Which of 15 films with (010) faces has an electron affinity of 3.49 eV, within 0.10 eV? We calculate the electron affinity for one candidate at a time, using PBEsol in Quantum ESPRESSO. Below is the band gap of each candidate. These numbers are from earlier calculations.

| candidate | crystal structure | film | band gap (eV) |
|---|---|---|---|
| Ga3In2As3P2(010) | Imm2 | 8.1 Å | 0.796 |
| Ga3InN4(010) | Cm | 6.5 Å | 1.249 |
| CaLiN(010) | Pnma | 7.3 Å | 0.755 |
| AlAuS3(010) | Cc | 11.3 Å | 0.694 |
| Al3Ga2P4N(010) | Cm | 5.6 Å | 0.626 |
| Si5Ge(010) | Imm2 | 17.4 Å, H-capped | 0.713 |
| Ga3InP4(010) | Cm | 5.9 Å | 0.389 |
| GaIn2P3(010) | Imm2 | 18.2 Å | 1.003 |
| SiSn(010) | Amm2 | 8.4 Å, H-capped | 1.067 |
| Al2In3As2P3(010) | Cm | 6.1 Å | 0.453 |
| CsBaI3(010) | Pnma | 10.5 Å | 3.632 |
| Rb2K3Cl5(010) | C2/m | 10.7 Å | 4.321 |
| Al3Ga3Sb2As3P(010) | Cm | 18.4 Å | 0.642 |
| MgZn2Se3(010) | Imm2 | 6.1 Å | 2.081 |
| MgZn2Cd2Te5(010) | Imm2 | 8.9 Å | 1.659 |

Earlier results for films with (010) faces show a trend. Those with a larger band gap mostly have a smaller electron affinity. I used this to choose the next candidate.

The search begins with Si5Ge(010). Its electron affinity is 3.80 eV. This is too high. So we pick a crystal with a larger band gap: SiSn(010), with 1.067 eV. It gives 3.52 eV. This is within the tolerance of the target. So this is the crystal we were looking for.